The question is which pressure brings the lattice parameter a of TiTaVGe3 (Imm2) to 3.5880 Å, within 0.0040 Å. Runs with PBEsol in GPAW 26.7.0 are used to find it. The calculations are available only at the following settings: 0, 5, 10 and 15 GPa.

The initial setting is 0 GPa. It gives 3.6193 Å. It is known that pressure usually shortens the lattice parameters. With the current value too high, this fixes the side on which the next setting lies. The run at 5 GPa gave 3.5866 Å. This value is within the tolerance. The search ends after two runs.